Calculations with AM05+SOC in Elk 10.4.9 were used to find which of 8 crystals with the zinc-blende structure has a band gap of 2.1 eV, within 0.1 eV. We calculated one candidate at a time. The calculations used structures that had previously been relaxed with PBEsol.

Each candidate is listed below with its known mean atomic mass.

| candidate | mean atomic mass (u) |
|---|---|
| HgTe | 164 |
| PbS | 120 |
| CdTe | 120 |
| CdS | 72 |
| ZnTe | 96 |
| MgTe | 76 |
| MgS | 28 |
| ZnS | 49 |

Among crystals with the zinc-blende structure, a higher mean atomic mass mostly goes with a smaller band gap, according to earlier results. We use this to guide the search.

For the first candidate, MgS, the band gap came out as 3.5 eV. With the result above the target, we turned to MgTe, whose mean atomic mass of 76 u is higher. It yielded 2.2 eV. It is therefore the crystal that was looked for. The search required two runs.